### Ba3PbO (Pm-3m): adjusting share of Ba replaced by Ca to obtain a required maximum zone-centre vibration frequency

This brief records a search for the share of Ba replaced by Ca that brings the maximum zone-centre vibration frequency of Ba3PbO (Pm-3m) to 192 cm⁻¹, to within 5 cm⁻¹, using revPBE+D3(BJ) as implemented in CP2K. The runs were restricted to 0, 33.3, 66.7 and 100 %, and no other settings can be evaluated.

A first calculation is made at 100 %, with the result 299 cm⁻¹. An extreme setting was used for the first run, and the resulting value exceeded the target. The remaining settings all lie on one side of it. Of these, 33.3 % came next and gave 272 cm⁻¹. Because the previous step fell short, the search proceeds further, to 0 %. The value obtained is 194 cm⁻¹. This lies within the tolerance, and the search ends here.